The aim here is to find the share of Sc replaced by Lu at which GdScO3 (Pnma) attains a density of 8.5 g/cm³, to within 0.1 g/cm³. The answer comes from calculations with SevenNet-l3i5, run in SevenNet. Within this study, a crystal can be computed at 0, 25, 50, 75 and 100 % only.

Starting at 25 % gives a value of 7.2 g/cm³.

Too low, then, though one run cannot tell which way to adjust. A second run at 75 % produces 8.5 g/cm³.

The result falls within the tolerance, which concludes the search.